**Finding the biaxial strain in the (0001) plane that gives SrTiO3 (P6_3/mmc) a chosen mean nearest-neighbour distance**

For SrTiO3 (P6_3/mmc), what biaxial strain in the (0001) plane gives a mean nearest-neighbour distance of 2.0736 Å within 0.0010 Å? Calculations with PBEsol, done in the unnamed code, will tell us. The available settings are 0, +1.2, +2.4 and +3.6 %. Any answer therefore has to be one of these values.

To start, we try +3.6 %, which gives 2.0960 Å. The result so far is too high. Since stretching a crystal usually moves its atoms apart, the next setting should lie on the side that corrects this, so we ran +1.2 %, which gave 2.0810 Å. Assuming the result changes linearly through the last two runs, the target lies at about 0.0 %. Using the nearest possible setting, 0 %, we obtain 2.0740 Å. That is close enough to the target of 2.0736 Å, and no further runs were needed. In total the search took three runs.